### Finding the pressure that gives SiC (wurtzite) a chosen lattice parameter c

optB88-vdW calculations in VASP are used to find the pressure at which the lattice parameter c of SiC (wurtzite) equals 4.9465 Å to within 0.0070 Å. Runs are available at 0, 5, 10 and 20 GPa and at no other settings.

We begin at 0 GPa and obtain 5.0795 Å. The value obtained so far is too high. Since pressure usually shortens the lattice parameters, the next run uses 10 GPa, which gives 5.0053 Å. Fitting a straight line through the last two runs, we expect the target near 17.9 GPa. The closest setting available is 20 GPa, and there the result is 4.9423 Å. With this result inside the tolerance, we stop after three runs.

For reference, the runs are listed below in the order in which they were made.

```
pressure (GPa)	c (Å)
0	5.0795
10	5.0053
20	4.9423
```